The question addressed is at which pressure the volume per atom of AlGaB2N4 (P-6m2) comes to 10.74 Å³, within 0.05 Å³. It is answered with PBE+D3(BJ) calculations in VASP. The available settings are limited to 0, 1, 2 and 4 GPa.

A value of 11.00 Å³ results from the initial run at 1 GPa.

The value obtained so far is too high. Since pressure lowers the volume per atom, 2 GPa was run next, and 10.73 Å³ was obtained.

This meets the target: at 2 GPa, a value of 10.73 Å³ is obtained.

An interpolation between the runs gives about 1.96 GPa for exactly 10.74 Å³.